### Tuning the density of W3MoSe2S6 (P3m1) by strain along [11-20] under uniaxial stress

Task: find the strain along [11-20] under uniaxial stress at which the density of W3MoSe2S6 (P3m1) reaches 7.396 g/cm³, within 0.010 g/cm³. Calculations with MACE-MPA-0+D3(BJ) in MACE 0.3.16 answer this. Runs are possible only at -1.5, 0, +1.5 and +3 %.

The first run, at 0 %, gives 7.465 g/cm³. The current value is too high, and stretching a crystal usually lowers its density. The search therefore moves to +1.5 %. The result there is 7.395 g/cm³.

This is close enough to 7.396 g/cm³. The search is complete. The interpolated setting for exactly 7.396 g/cm³ is about +1.48 %.